Finding the pressure at which Rb2AgPO4 (P2_1/m) attains a chosen mean nearest-neighbour distance

This section concerns the pressure needed for the mean nearest-neighbour distance of Rb2AgPO4 (P2_1/m) to reach 1.94 Å, within a tolerance of 0.01 Å. I ran PBEsol calculations in VASP at successive settings. Calculations can be carried out only at the following settings: 0, 3, 6 and 9 GPa.

My first run used 0 GPa and gave a value of 1.97 Å.
The value obtained so far was too high. Since pressure usually brings the atoms closer together, I chose 6 GPa as the next setting, which gave 1.92 Å.
A straight line through the last two runs reaches the target at about 3.6 GPa. The nearest available setting is 3 GPa, which gave 1.94 Å.
With this value inside the tolerance, I stopped the search after three runs in total.